Aim of these runs: find the biaxial strain in the plane normal to [001] at which the volume per atom of SnO2 (rutile) comes to 12.09 Å³ within 0.02 Å³. Method: PBEsol, program: the unnamed code. Runs are possible at -3, -2.4, -1.2, -0.6 and 0 % only, so I have to work with those points.

First run at 0 %: 12.18 Å³. The value so far is too high. Since stretching a crystal usually gives it more volume, I moved to -1.2 %, which gives 11.99 Å³. Taking the last two points as a straight line puts the target at roughly -0.57 %, so I go to -0.6 %, the nearest setting. It gives 12.08 Å³. The result matches the target of 12.09 Å³ closely enough, so I end the search.

For reference, here are all the runs, in the order I ran them.

<table>
<tr><th>strain (%)</th><th>volume per atom (Å³)</th></tr>
<tr><td>0</td><td>12.18</td></tr>
<tr><td>-1.2</td><td>11.99</td></tr>
<tr><td>-0.6</td><td>12.08</td></tr>
</table>